To find which of 11 crystals of space group I-42d that contain sulfur reaches a minimum direct gap of 3.226 eV within 0.100 eV, the candidates are calculated one by one with HSE06 in the unnamed code. The crystal structures had been relaxed beforehand with r2SCAN.

The following table gives the known mean atomic mass of every candidate.

| candidate | mean atomic mass (u) |
|---|---|
| CuInS2 | 60.6 |
| AlAgS2 | 49.7 |
| LiGaS2 | 35.2 |
| LiInS2 | 46.5 |
| ScCuS2 | 43.2 |
| AgGaS2 | 60.4 |
| AlAuS2 | 72.0 |
| LiAlS2 | 24.5 |
| NaAlS2 | 28.5 |
| Mg2SeS | 39.9 |
| Zn2SeS | 60.4 |

For crystals of space group I-42d that contain sulfur, earlier results indicate that a higher mean atomic mass usually comes with a smaller minimum direct gap. The search uses this as a guide. For NaAlS2, the first candidate, the minimum direct gap comes out as 4.768 eV. Next comes AlAgS2, chosen for its higher mean atomic mass of 49.7 u because the last result was too high, and it yields 3.164 eV. At 3.164 eV, the result for AlAgS2 meets the target. In all, two runs were needed.